Calculations with GPAW, using PBE, are performed candidate by candidate in order to find which of 11 films with (11-20) faces has an ionisation energy of 5.814 eV, within 0.050 eV. Structural relaxation had been carried out in advance with PBEsol. Earlier calculations give the band gap of each candidate, as listed in the table below.

| candidate | crystal structure | film | band gap (eV) |
|---|---|---|---|
| Cd2PI(11-20) | P3m1 | 8.7 Å | 1.370 |
| In2SbN(11-20) | R3m | 3.9 Å | 1.090 |
| MgTiIn2N4(11-20) | P-6m2 | 7.0 Å | 0.807 |
| LiAlO2(11-20) | R-3m | 7.0 Å | 3.277 |
| AlInSbN(11-20) | P3m1 | 3.9 Å | 1.622 |
| MgZn3O4(11-20) | P3m1 | 4.9 Å | 1.909 |
| InN(11-20) | wurtzite | 8.8 Å | 0.455 |
| Al2BiAs(11-20) | P3m1 | 6.4 Å | 0.265 |
| Cd2SeS(11-20) | R-3m | 7.8 Å | 0.173 |
| CaSb2O6(11-20) | P-31m | 5.3 Å | 1.821 |
| AlGaInAs3(11-20) | P3m1 | 4.1 Å | 1.730 |

For films with (11-20) faces, previous results indicate that the ionisation energy tends to be higher when the band gap is larger. This tendency informs which candidate is tried.

Starting with In2SbN(11-20), one obtains an ionisation energy of 4.745 eV. As the result falls short of the target, the next candidate should have a larger band gap. MgZn3O4(11-20), with 1.909 eV, yields 5.848 eV. The target of 5.814 eV is matched to within the tolerance, and the search among the crystals stops here.